## Selecting from crystals of space group P31m on the basis of elastic constant C11

Which of 10 crystals of space group P31m has an elastic constant C11 of 64.4 GPa, within 0.9 GPa? The elastic constant C11 is calculated with Stillinger-Weber in LAMMPS for one candidate at a time.

Earlier calculations provide the volume per atom for every candidate, as collected in the following table.

```
candidate	volume per atom (Å³)
Hg6TeS5	26.36
Zn6Te3SeS2	24.72
Cd6TeSe3S2	27.63
CdHg5Te6	33.75
Cd5HgSeS5	25.34
Zn3Hg3TeSe2S3	24.88
Zn3Hg3TeSe3S2	25.23
Zn6Te5Se	27.34
Zn3Cd3TeSe3S2	25.10
ZnCd5SeS5	24.44
```

Among crystals of space group P31m, a larger volume per atom has mostly gone with a lower elastic constant C11 in earlier results, and this guides the search. The first candidate is ZnCd5SeS5, and its elastic constant C11 comes out as 118.1 GPa. That is too high, so a crystal with a larger volume per atom comes next: CdHg5Te6, whose volume per atom is 33.75 Å³. It gives 63.9 GPa. Since this is within the tolerance of the target value, this crystal is the one that was looked for, found after two runs.